The search determines the pressure at which the lattice parameter a of KH (rock salt) reaches 5.223 Å to within 0.020 Å, using LDA calculations in VASP. The runs are restricted to 0, 1.5, 3 and 6 GPa.

The first run, at 0 GPa, gives 5.472 Å. With the current value too high, the search moves to 3 GPa, because pressure usually shortens the lattice parameters. This setting gives 5.236 Å. The target of 5.223 Å is thus met within the tolerance.